Task: find the share of Gd replaced by Y at which the lattice parameter c of GdScO3 (Pnma) reaches 5.4769 Å, within 0.0030 Å. Calculations with HSE06 in the unnamed plane-wave code. Runs are available only at 0, 25, 50, 75 and 100 %.

Run 1, at 75 %: 5.4283 Å.

Value too low. Probe at 25 % to find the direction: 5.4610 Å.

A line through the last two results gives about 1 %. Nearest setting is 0 %, result 5.4771 Å.

That meets the tolerance. No further runs needed.